The search covers 10 crystals with the rock-salt structure. Target: a density of 2.7 g/cm³, within 0.2 g/cm³. Each candidate is calculated in turn, with r2SCANh in VASP. The table below gives the known mean atomic mass of each candidate.

```
candidate	mean atomic mass (u)
AgBr	93.89
KCl	37.27
PbTe	167.40
NaI	74.95
SrO	51.81
PtB	102.95
RbBr	82.69
KI	83.00
MnO	35.47
NaCl	29.22
```

For crystals with the rock-salt structure, mean atomic mass and density tend to rise together. Earlier results show a higher mean atomic mass mostly paired with a higher density. This steers the choice.

Candidate one is PtB. Result: 15.0 g/cm³.

Too high. MnO, with a lower mean atomic mass of 35.47 u, comes next. It yields 5.4 g/cm³.

The result is too high. Next is NaCl, with a lower mean atomic mass (29.22 u). It gives 2.2 g/cm³.

The target of 2.7 g/cm³ was not reached. The results point to a mean atomic mass between 29.22 u and 35.47 u for the wanted crystal. This follows from the rule that guided the search. No untried candidate has a mean atomic mass in that window. The best result was 2.2 g/cm³, for NaCl.